Question: at which share of Cs replaced by K does the mean nearest-neighbour distance of Cs6InAs3 (P2_1/m) reach 3.17 Å, within 0.01 Å? Calculations with PBE in the unnamed code answer it. Runs are possible only at the following settings: 0, 25, 41.7, 75 and 100 %.

Starting at 100 %, the result is 3.09 Å. Since the first run sat at one end of the range and came out too low, only the settings on the opposite side are left. 41.7 % is next and gives 3.17 Å. This lies within the tolerance of the target, so no further run is needed. Total: two runs.